The question for ZrHfN2O (Cm) is at which biaxial strain in the (010) plane its minimum direct gap reaches 1.853 eV, within 0.007 eV. We are answering it with LDA calculations in SIESTA. All geometries come from an earlier relaxation with r2SCAN. We can carry out the calculations at 0, +1.5, +3 and +4.5 %, and at no other settings.

First up is the run at 0 %, which gives 1.959 eV. A value that is too high from the very end of the range narrows things down to one side. Our next run therefore used +1.5 %, and it returned 1.911 eV. The linear estimate from the two most recent runs is about +3.3 %, so we went to the nearest available setting, +3 %. That gives 1.868 eV. The last step helped but did not reach the target, so we continued to +4.5 %. The result is 1.831 eV. No setting meets the tolerance. The neighbours +3 % and +4.5 % bracket the target of 1.853 eV, with +3 % nearer at 1.868 eV. Drawing a straight line between their results, we would expect 1.853 eV at about +3.6 %.